## Biaxial strain in the (0001) plane needed for a given minimum direct gap in ScAlGaInO6 (R3)

Calculations with GLLB-SC, run in GPAW, were used to find the biaxial strain in the (0001) plane that brings the minimum direct gap of ScAlGaInO6 (R3) to 5.323 eV, allowing a deviation of 0.030 eV. The crystal structures used here had been relaxed beforehand with PBEsol. For this question the available runs cover -3, -1.5, 0, +1.5 and +3 % only.

The first run, at 0 %, gives 5.501 eV. That is above the target, but one run alone does not reveal the direction to take. A second run at +3 % yields 5.015 eV. A straight line through the last two runs reaches the target at about +1.1 %. The nearest available setting is +1.5 %, which gives 5.343 eV. The value is close enough to the target of 5.323 eV, which ends the search after three runs.